We look for an ionisation energy of 5.825 eV, within 0.060 eV, among 9 films that contain magnesium. Each candidate is calculated in turn with PBEsol+D3(BJ) in GPAW 26.7.0. All structures used here come from an earlier relaxation with r2SCAN. The band gap of each candidate is known from earlier calculations:

```
candidate         crystal structure    film  band gap (eV)
MgHg2S3(11-20)                 P3m1   4.1 Å           1.93
MgZnSe2(10-10)                 R-3m   7.7 Å           0.48
MgHg2Te2S(11-20)               P3m1   8.9 Å           1.14
MgTe(110)                 rock salt   4.2 Å           1.54
MgZnO2(001)                I4_1/amd  10.6 Å           1.41
Mg2Ge(111)             antifluorite   7.4 Å           0.65
NaMgF3(001)                    Pnma  10.7 Å           5.98
Mg2Zn4Te3S3(010)                 Cm  18.5 Å           1.29
MgBeSe2(11-20)                 P3m1   5.8 Å           2.85
```

Among films that contain magnesium, a larger band gap has mostly gone with a higher ionisation energy in earlier results. The search uses this to pick candidates. Candidate 1 is MgTe(110). The calculation gives 4.993 eV. That is below the target, so the next candidate has a larger band gap: MgBeSe2(11-20), at 2.85 eV. It gives 5.860 eV. Since this lies within the tolerance, the search ends with this crystal.